### Screening crystals of three elements for a target mean nearest-neighbour distance

The aim is to find which of 11 crystals of three elements has a mean nearest-neighbour distance of 2.0005 Å, within 0.0300 Å. The mean nearest-neighbour distance is calculated with LDA in VASP 6.6.1, one candidate at a time. The mean atomic mass of each candidate is known beforehand and appears in the table below.

| candidate | mean atomic mass (u) |
|---|---|
| Nb6CN2 (P312) | 66.4 |
| Y3GaN4 (R-3m) | 49.1 |
| Ir4Si3Ge (R3) | 115.7 |
| LiPbBi (half-Heusler) | 141.0 |
| NaAlO2 (R-3m) | 20.5 |
| MnCoSi (Pnma) | 47.3 |
| Ga7AsP6 (R3m) | 53.5 |
| TiVRu2 (Heusler) | 75.2 |
| SrMg2P2 (P-3m1) | 39.6 |
| LiNbO3 (R-3c) | 29.6 |
| Mg2PtSi (P6_3/mmc) | 67.9 |

Earlier results for crystals of three elements show that those with a higher mean atomic mass mostly have a larger mean nearest-neighbour distance. This trend guides the choice of the next candidate. For TiVRu2, the first candidate, the result is 2.5867 Å. The value is above the target. The next candidate therefore has a lower mean atomic mass: NaAlO2, at 20.5 u, gives 2.0179 Å. This crystal meets the requirement, and the search is complete after two runs.